Calculations with r2SCAN, carried out in VASP, were used to determine the share of S replaced by Se at which the lattice parameter c of Mg2GaAgS4 (Pmn2_1) equals 6.813 Å within 0.020 Å. Results exist for the settings 0, 37.5, 50, 87.5 and 100 % only. Intermediate settings were not computed.

The run at 0 %, the first of the series, gives 6.485 Å. A value that is too low at the outermost setting leaves only one direction open. This was the outcome of the first run, and the search continued with 37.5 %, which gave 6.589 Å. The previous step approached the target without reaching it. A run further on, at 87.5 %, yields 6.759 Å. The direction was correct, but the target was not yet reached. At 100 %, the result is 6.819 Å. With this result the target of 6.813 Å is met within the tolerance, and the search ends.